Among 11 films that contain germanium, one with an ionisation energy of 8.31 eV, within 0.08 eV, was sought by calculating candidates in sequence with the unnamed code and PBEsol.

The mean nearest-neighbour distance of each candidate is known from earlier calculations and is listed in the following table.

| candidate | crystal structure | film | mean nearest-neighbour distance (Å) |
|---|---|---|---|
| Si2GeC(11-20) | P3m1 | 6.8 Å | 1.990 |
| ZnBeGeSnP4(100) | I-4 | 13.5 Å | 2.252 |
| In2GeTe(110) | I-42d | 4.5 Å | 2.675 |
| Cu2GeS3(100) | Imm2 | 7.5 Å | 2.209 |
| GeSn4Te2S3(010) | R3m | 8.3 Å | 2.669 |
| Ge3S2O4(101) | – | 7 Å, S at the surface | 1.948 |
| GeTe2O6(010) | P2_1/c | 6.9 Å | 1.907 |
| SiGeSnN4(010) | P2_1/m | 7.8 Å | 1.778 |
| CaCdGeP2(11-20) | P6_3mc | 7.9 Å | 2.485 |
| SiGeO4(110) | C222_1 | 15.0 Å | 1.645 |
| Ge3TeSeS(11-20) | P3m1 | 5.9 Å | 2.478 |

Earlier results show a tendency among films that contain germanium: a larger mean nearest-neighbour distance mostly goes with a lower ionisation energy. This served as a guide for the choice. A first calculation for Cu2GeS3(100) gave 5.17 eV. As the result was below the target, the next candidate needed a smaller mean nearest-neighbour distance. SiGeO4(110), with 1.645 Å, gave 8.29 eV. This crystal is the one that was sought, and the search ended after two runs.